Among 15 crystals of two elements, one is sought whose longitudinal speed of sound equals 3.1 km/s within 0.2 km/s. Each candidate is calculated in turn with MACE-MPA-0 in MACE.

Each candidate's mean atomic mass is known beforehand and appears in the following table.

```
candidate     structure  mean atomic mass (u)
Ag2O              Pn-3m                  77.2
WMo                Cmme                 139.9
TaN           NiAs type                  97.5
Fe3As        Cu3Au type                  60.6
Ni2Rh7            P-31m                  93.1
W6C5               C2/m                 105.7
NbZn2       cubic Laves                  74.6
CuAu7             Fm-3m                 180.3
SiC3              P-4m2                  16.0
NiSb          NiAs type                  90.2
Mg3Ag              Immm                  45.2
Li2O       antifluorite                  10.0
Mn2N              P-31m                  41.3
La2P             I4/mmm                 102.9
Mg3Al        Cu3Au type                  25.0
```

In earlier results for crystals of two elements, those with a higher mean atomic mass mostly had a lower longitudinal speed of sound. The search relies on this trend when choosing candidates. The search begins with W6C5, and the calculation gives 4.5 km/s. The value exceeds the target. The next choice is WMo, which has a higher mean atomic mass of 139.9 u, and the calculation gives 6.0 km/s. With WMo, the result moves away from the target rather than toward it. The mean atomic mass is evidently not all that counts, and further candidates are needed. Since the result is above the target, a crystal with a higher mean atomic mass is chosen next. This is CuAu7, whose mean atomic mass is 180.3 u, and its result is 3.1 km/s. This crystal meets the target of 3.1 km/s within the tolerance, and the search ends after three runs.